Calculations with r2SCAN in GPAW 26.7.0 are used to find the thickness of a hydrogen-capped film with (110) faces at which SiGe (zinc blende) has an electron affinity of 3.312 eV, within 0.020 eV. Only the settings 5.9, 7.9, 9.8 and 11.8 Å are available for runs.

The initial calculation is performed at 7.9 Å and yields 3.216 eV. The value falls short of the target. Since the direction is not known from a single run, a second run is made at 9.8 Å, giving 3.313 eV. This is within the tolerance, and the search ends after two runs.